At which pressure does the density of Ir (fcc) reach 22.776 g/cm³, within 0.030 g/cm³? You answer this with MEAM calculations in LAMMPS. You can run the calculation only at 0, 4, 8 and 12 GPa.

You start at 0 GPa and obtain 22.548 g/cm³. So far the result is too low. We know that pressure raises the density. This tells us which side to search, and the next run uses 4 GPa, which gives 22.786 g/cm³. The value is within the tolerance, and the search ends after two runs.